Calculations with PBE in GPAW are used to find out at which biaxial strain in the (001) plane the minimum direct gap of SiO2 (C222_1) equals 5.418 eV, to within 0.008 eV. Only the settings -2, -1, 0, +1 and +2 % can be computed.

The first run, at 0 %, gives 5.492 eV. The value is too high. Since one run alone does not tell which direction lowers it, a second run follows at -1 %, giving 5.532 eV. The last two results define a straight line that reaches the target at about +1.8 %. Since the closest setting available is +2 %, the next run uses it and gives 5.416 eV. With this result inside the tolerance, the workflow stops, having used three runs in total.

The table below lists every run described above, in the order in which it was made.

| strain (%) | minimum direct gap (eV) |
|---|---|
| 0 | 5.492 |
| -1 | 5.532 |
| 2 | 5.416 |